The volume per atom of crystals of space group I4/mmm and the search for a target value

Among 9 crystals of space group I4/mmm, a crystal with a volume per atom of 28.80 Å³ is sought, with a tolerance of 0.70 Å³. Each candidate is calculated in turn, using PBE in VASP 6.6.1. Each candidate's mean atomic mass is already available. The values are given below.

\begin{tabular}{lr}
\hline
candidate & mean atomic mass (u) \\
\hline
Li3F2 & 11.76 \\
YS3 & 46.27 \\
Er4Br & 149.79 \\
Sn2Bi3O3 & 114.04 \\
GaAl3N4 & 25.84 \\
GeSe3 & 77.39 \\
CdSe4 & 85.66 \\
HgRu2Ge2 & 109.60 \\
YbC2 & 65.69 \\
\hline
\end{tabular}

For crystals of space group I4/mmm, earlier results link mean atomic mass and volume per atom. Those with a higher mean atomic mass mostly have a larger volume per atom. This relation guides the choice.

The search starts with Li3F2, which gives 10.95 Å³.

A result that is too low calls for a higher mean atomic mass. The candidate HgRu2Ge2 has 109.60 u. It yields 16.98 Å³.

Being below the target, this calls for a candidate with a higher mean atomic mass. Er4Br, at 149.79 u, gives 32.69 Å³.

Since the result lies above the target, a crystal with a lower mean atomic mass is taken next: Sn2Bi3O3, at 114.04 u, which gives 25.41 Å³.

The four runs did not yield a crystal that meets the target of 28.80 Å³. On the basis of the results and the search rule, such a crystal would have a mean atomic mass between 114.04 u and 149.79 u. There is no remaining candidate in that range. The closest value obtained was 25.41 Å³, for Sn2Bi3O3.